Our aim was to find a candidate among 14 crystals that contain iron with a shear modulus within 1 GPa of 78 GPa. The calculations were done one crystal at a time in LAMMPS with MEAM.

We start from the volumes per atom of the candidates, which were calculated before:

| candidate | structure | volume per atom (Å³) |
|---|---|---|
| Fe2Ni | I4/mmm | 11.61 |
| Mn2FeCo2Ni7 | Pm | 11.27 |
| Fe3Co2Ni7 | P2/m | 11.25 |
| FePd3 | I4/mmm | 14.24 |
| FeCo2Ni2 | C2/m | 11.22 |
| Fe5Ni | C2/m | 11.70 |
| Fe4CoNi2 | R-3m | 11.61 |
| MnFeNi | I4mm | 11.77 |
| Fe2CoNi3 | C2 | 11.36 |
| Fe4CoNi | Pm | 11.55 |
| Fe2CoNi | Imm2 | 11.43 |
| Fe3Co2Ni | P2/m | 11.59 |
| Fe2Co3Ni3 | P-4m2 | 11.29 |
| FeCo4Ni3 | P3m1 | 11.11 |

Our choice was guided by earlier results for crystals that contain iron, where those with a larger volume per atom mostly have a lower shear modulus. For Fe4CoNi, our first candidate, we get a shear modulus of 68 GPa. The value is below the target, so we picked FeCo4Ni3, which has a smaller volume per atom (11.11 Å³). Its result is 87 GPa. Following a straight line through the last two points, the target should be at a volume per atom of roughly 11.32 Å³. Fe2Co3Ni3 (11.29 Å³) is the closest remaining candidate, and it gives 84 GPa. The result is too high. Fe2CoNi, with a volume per atom of 11.43 Å³, is a candidate with a larger volume per atom, and it gives 71 GPa. This is too low, so next we tried a crystal with a smaller volume per atom: Fe2CoNi3, whose volume per atom is 11.36 Å³. It gives 78 GPa. So this is the crystal we were looking for.